At which biaxial strain in the (001) plane does the volume per atom of CdHgSeS (Pmm2) come to 28.906 Å³, within 0.020 Å³? The following runs with PET-OMat-S in UPET 0.3.1 settle this. Calculations are available only at the following settings: 0, +1.2, +2.4 and +3.6 %.

Our first setting is 0 %. The result is 28.418 Å³. So far the result is too low, and stretching a crystal usually gives it more volume. The search therefore moves to +1.2 %, on the side that corrects this, and obtains 28.602 Å³. A linear estimate based on the last two runs points to about +3.2 %. At +3.6 %, the closest setting available, we obtain 28.910 Å³. Since this is close enough to 28.906 Å³, within the tolerance, no further runs are needed. The search took three runs in total.